The task is to find, among 11 crystals of space group P-31m that contain oxygen, a crystal whose Young's modulus is 86 GPa within 4 GPa. Each candidate is calculated in turn with PET-OMat-S, using UPET 0.3.1. From earlier calculations, the candidates have the following mean nearest-neighbour distances:

| candidate | mean nearest-neighbour distance (Å) |
|---|---|
| CaRh2O6 | 2.0061 |
| CaCo2O6 | 1.8988 |
| CaAs2O6 | 1.9260 |
| CdP2O6 | 1.7889 |
| Tl2MoO6 | 2.0187 |
| MnAs2O6 | 1.9086 |
| NiAs2O6 | 1.8918 |
| SrPd2O6 | 2.0420 |
| Al2MoO6 | 1.9139 |
| CdBi2O6 | 2.1802 |
| CaIr2O6 | 2.0275 |

Guide for the search: in earlier results for crystals of space group P-31m that contain oxygen, a larger mean nearest-neighbour distance mostly came with a lower Young's modulus.

We start with CdP2O6 and obtain 201 GPa. The value exceeds the target. A crystal with a larger mean nearest-neighbour distance is next, CaAs2O6 with 1.9260 Å, and it gives 155 GPa. Too high, so we move to a larger mean nearest-neighbour distance. For Tl2MoO6, with 2.0187 Å, the result is 145 GPa. The result is too high. With a larger mean nearest-neighbour distance of 2.0420 Å, SrPd2O6 is next and gives 87 GPa. This crystal is the one sought, and the search ends.